Among 10 films with (111) faces, which one reaches a density of states near the Fermi level of 0.304 states/eV per atom, within 0.040 states/eV per atom? Candidates are calculated one by one with PBEsol in SIESTA.

From earlier calculations, the mean nearest-neighbour distance of each candidate is already known:

| candidate | crystal structure | film | mean nearest-neighbour distance (Å) |
|---|---|---|---|
| La3Mg(111) | – | 9 Å, La at the surface | 3.49 |
| LaMgPt2(111) | – | 9 Å, Pt at the surface | 2.77 |
| Ru(111) | – | 13 Å, Ru at the surface | 2.61 |
| Cd(111) | – | 13 Å, Cd at the surface | 3.08 |
| Au(111) | fcc | 14.2 Å | 2.89 |
| Pd(111) | – | 11 Å, Pd at the surface | 2.73 |
| Nb(111) | bcc | 9.4 Å | 2.69 |
| LiCd(111) | Fd-3m | 7.6 Å | 2.79 |
| PdRu2(111) | – | 13 Å, Pd at the surface | 2.61 |
| RhRu2(111) | – | 13 Å, Rh at the surface | 2.63 |

Among films with (111) faces, a larger mean nearest-neighbour distance mostly goes with a lower density of states near the Fermi level, at least in earlier results. That is a useful guide here. First up is LaMgPt2(111), which gives 0.642 states/eV per atom. Too high. Moving to a larger mean nearest-neighbour distance, the next candidate is Au(111) at 2.89 Å, giving 0.280 states/eV per atom. This crystal matches 0.304 states/eV per atom within tolerance, which ends the search.